Runs with PET-MAD-S 1.6 in UPET are used to find the pressure at which Zr2HfSnS8 (I-4) reaches a density of 4.949 g/cm³. A deviation of up to 0.010 g/cm³ is accepted. Calculations are available only at 0, 1, 2 and 4 GPa.

A first calculation at 0 GPa yields 4.851 g/cm³.

A result that is too low calls for a change of setting. The change is chosen because pressure raises the density. 2 GPa is taken next. It yields 4.950 g/cm³. The target of 4.949 g/cm³ is reached within the tolerance. The search ends after two runs.